### Adjusting the shear strain between [100] and [010] to obtain the required mean nearest-neighbour distance in ZrHfO4 (P2_1/m)

The question addressed here is which shear strain between [100] and [010] gives ZrHfO4 (P2_1/m) a mean nearest-neighbour distance of 2.0575 Å, to within 0.0007 Å. Runs are carried out with SevenNet-l3i5 in SevenNet. Calculations can be run only at the following settings: 0, +2.25, +4.5 and +6.75 %.

The search begins at 0 %, where the value is 2.0721 Å. The first run was made at one end of the range of settings, and its value came out too high. Only settings on one side of it therefore remain, so +4.5 % was run next, giving 2.0630 Å. On a linear estimate from the two most recent runs, the target lies near +7.2 %. A run at +6.75 %, the nearest available setting, gives 2.0579 Å. With this the target of 2.0575 Å is met to within tolerance, and no further runs are needed.

The runs described above are listed in the table below in the order in which they were carried out.

| strain (%) | mean nearest-neighbour distance (Å) |
|---|---|
| 0 | 2.0721 |
| 4.5 | 2.0630 |
| 6.75 | 2.0579 |